This search concerns PbS (rock salt). We want the isotropic strain at which its energy above the undeformed crystal is 9 meV/atom, within 2 meV/atom. All runs use r2SCAN in the unnamed code. The available settings are +0.5, +1, +1.5, +2, +2.5 and +3 %. No other values can be used.

The first run is at +2 %. It gives 16 meV/atom. The current value is too high. Because the energy rises as the crystal is deformed further, the next setting is +0.5 %. This run gives 1 meV/atom. The results at +0.5 % and +2 % bracket the target. Next we run at +1.5 %, between the two. It gives 9 meV/atom. This is within the tolerance, so the search ends.